At what share of Ga replaced by B does the band gap of AlGa2InP4 (Amm2) come to 1.753 eV, within 0.008 eV? Calculations with PBEsol0 in the unnamed code provide the answer. The crystal structures were relaxed beforehand with a different method, r2SCAN. I could run the calculations only at the following settings: 0, 25, 50, 75 and 100 %.

The first run, at 0 %, gave 2.690 eV. At the extreme setting used first, the result came out too high. This left settings on one side only, and the following run, at 50 %, gave 1.978 eV.

A linear estimate from the last two results puts the target near 66 %. I used the closest available setting, 75 %, which gave 1.778 eV. Since the value moved toward the target but fell short, I went further, to 100 %, and obtained 1.758 eV. With this value inside the tolerance, I ended the search, having made four runs.